Finding the biaxial strain in the (010) plane that gives TiWO4 (Cmmm) the wanted density of states near the Fermi level

Using PBE in GPAW 26.7.0, we look for the biaxial strain in the (010) plane at which the density of states near the Fermi level of TiWO4 (Cmmm) equals 0.61 states/eV per atom to within 0.01 states/eV per atom. Before the calculations, all structures were relaxed with a different method, PBEsol. Keep in mind that calculations are available only at 0, +1, +2 and +3 %, so the answer has to be one of these settings.

The calculation at 0 % comes out at 0.59 states/eV per atom. A value that is too low at an extreme setting leaves only one direction open. Accordingly, +2 % was examined next, and it gave 0.65 states/eV per atom.

Fitting a straight line to the last two results suggests +0.7 %. Rounding to the nearest available setting, we run +1 % and get 0.62 states/eV per atom. The result lies within the tolerance, and we are done.